# Finding the share of Mg replaced by Zn that gives Mg3Al2N4 (C2/c) the wanted band gap

For Mg3Al2N4 (C2/c), we want the share of Mg replaced by Zn at which its band gap equals 3.5 eV within 0.1 eV. Runs with r2SCAN in GPAW settle this. Only the settings 0, 16.7, 50, 83.3 and 100 % were available for the calculations.

We start at 83.3 %, which gives 1.7 eV. The value is below the target. With only one run we cannot tell which direction helps, so we try 16.7 % as well, which gives 3.1 eV.

We are closer, but not there yet, so we continue in the same direction to 0 %, which gives 3.5 eV. With this result inside the tolerance, we can stop the search.